To find a crystal with an elastic constant C11 of 108.8 GPa (tolerance 3.0 GPa) among 10 crystals that contain gallium, we calculated candidates individually with PET-OMat-S in UPET 0.3.1. For each candidate, the table below lists the mean nearest-neighbour distance from earlier calculations.

```
candidate              mean nearest-neighbour distance (Å)
Ga3InSb2N6 (P31m)                                    2.034
GaCu2AgSe4 (I-42m)                                   2.437
Ga2TlP3 (I-4m2)                                      2.438
GaBi (zinc blende)                                   2.803
Ga3As2P (P3m1)                                       2.435
AlGaAu (half-Heusler)                                2.647
Ga12W (Im-3)                                         2.782
Al4Ga2SbAs5 (P3m1)                                   2.505
Mg4GaNi5 (P4/m)                                      2.547
Ga2PCl (R-3m)                                        2.656
```

The choice of the next candidate was based on earlier results for crystals that contain gallium, in which a larger mean nearest-neighbour distance mostly accompanies a lower elastic constant C11.

1. We began with Ga12W, whose elastic constant C11 comes out as 77.4 GPa.
2. Being too low, the value calls for a smaller mean nearest-neighbour distance. For Ga2PCl, with 2.656 Å, the result is 70.9 GPa.
3. For Ga2PCl, the value departs from the target despite the rule of thumb, showing that the mean nearest-neighbour distance is not all that matters. We proceeded with the search. Next, Al4Ga2SbAs5 was chosen for its smaller mean nearest-neighbour distance of 2.505 Å, since the previous value was too low. It yields 109.9 GPa.

With this result within the tolerance, the crystal meets the target of 108.8 GPa, and no further candidates were examined.